The search covers 14 crystals that contain lithium. The target is a maximum zone-centre phonon frequency without LO shift of 544.6 cm⁻¹ with a tolerance of 20.0 cm⁻¹, and each candidate is calculated singly with WC in SIESTA.

The mean atomic mass of each candidate needs no new calculation. It is given in the table below.

\begin{tabular}{lr}
\hline
candidate & mean atomic mass (u) \\
\hline
LiNbO3 (R3c) & 30 \\
Li2AgF3 (P6\_3/mcm) & 30 \\
LiHgSnSb2 (P-4m2) & 114 \\
Li2PbO2 (C2/c) & 51 \\
LiSi2 (CdI2 type) & 21 \\
Li2O (antifluorite) & 10 \\
NaLiS2 (P6\_3/mmc) & 24 \\
LiHg2Bi (Heusler) & 154 \\
LiAlO2 (R-3m) & 16 \\
Li2MgPb (P6\_3/mmc) & 61 \\
Li2O (Pn-3m) & 10 \\
LiAgSnSb2 (P-4m2) & 95 \\
Li2AuAsS4 (P-42m) & 52 \\
CsLi3S2 (P-3m1) & 36 \\
\hline
\end{tabular}

In crystals that contain lithium, the maximum zone-centre phonon frequency without LO shift and the mean atomic mass have mostly varied in opposite directions in earlier results. The search relies on this tendency when choosing candidates.

The first candidate is NaLiS2. Its maximum zone-centre phonon frequency without LO shift comes out as 463.9 cm⁻¹. The value falls short of the target, so the search moves to a lower mean atomic mass. The next candidate, Li2O (antifluorite), has 10 u. It yields 538.3 cm⁻¹. It meets the target of 544.6 cm⁻¹ within the tolerance. The search ends after two runs.